For GaAlN2 (P3m1), the mean nearest-neighbour distance is to be brought to 1.9298 Å, within 0.0008 Å, by choosing the strain along [0001] under uniaxial stress. Calculations with MS2 in GPAW 26.7.0 at different settings settle the question. Here the available settings are -1, 0, +1 and +2 %, and results exist for no others.

At 0 %, the first run gives a value of 1.9185 Å. As the value we have is too low, we use the fact that stretching a crystal usually moves its atoms apart to decide where to go next. This points to +2 %, for which the calculation gives 1.9300 Å. That is close enough to the target, and the search is complete after two runs. Interpolating between the runs, we estimate that a value of exactly 1.9298 Å would lie at about +1.97 %.